## Picking one of the crystals that contain potassium by its minimum direct gap

We look for a crystal with a minimum direct gap of 1.1 eV, within 0.1 eV. There are 10 crystals that contain potassium to choose from. Each candidate is calculated on its own, with PBEsol in GPAW 26.7.0. The structures used here come from an earlier relaxation with PBE, which is another method. We already know the mean atomic mass of all candidates. The table gives it.

```
candidate                 mean atomic mass (u)
KVCu2Se4 (Ama2)                           66.6
KNaNbSbO6 (F-43m)                         37.3
KNaGeAs2 (Ima2)                           56.9
KFeTe2 (C2/c)                             87.5
K8Te3Se (Pm-3m)                           64.5
KNaNb2O6 (R3)                             34.4
KLaTi2O6 (P4/mmm)                         37.0
K5NaSe3 (P-62m)                           50.6
KNbO3 (cubic perovskite)                  36.0
KScZr2O6 (Amm2)                           36.2
```

Which candidate comes next? For crystals that contain potassium, earlier results help. A higher mean atomic mass there mostly means a smaller minimum direct gap. First we calculate KNaNbSbO6. Its minimum direct gap is 2.3 eV. The value is above the target. So the next crystal should have a higher mean atomic mass. KNaGeAs2 has 56.9 u, and it gives 0.7 eV. The linear estimate for the mean atomic mass is about 52.0 u. No crystal left matches it exactly. K5NaSe3 comes closest with 50.6 u and gives 1.1 eV. So this crystal is the one we wanted. We stop.